### The biaxial strain in the (100) plane at which TaPb2BiO6 (C2/m) reaches a given band gap

Goal: the biaxial strain in the (100) plane where TaPb2BiO6 (C2/m)'s band gap comes to 1.88 eV, within 0.01 eV. Calculations are done with rev-vdW-DF2 in CP2K 2026.2. The choice of setting is limited to -3, -2, -1 and 0 %.

We begin at -3 % and get 1.93 eV. Run one used an end setting and came out too high. That leaves settings on one side only. Next is -1 %, which gives 1.83 eV. The last two runs give a straight line. It reaches the target at about -2.0 %. We run at -2 %, the nearest setting, and get 1.88 eV. This is within the tolerance of the target value. We stop here after three runs.

For reference, the table below shows each run in turn.

```
strain (%)  band gap (eV)
-3                   1.93
-1                   1.83
-2                   1.88
```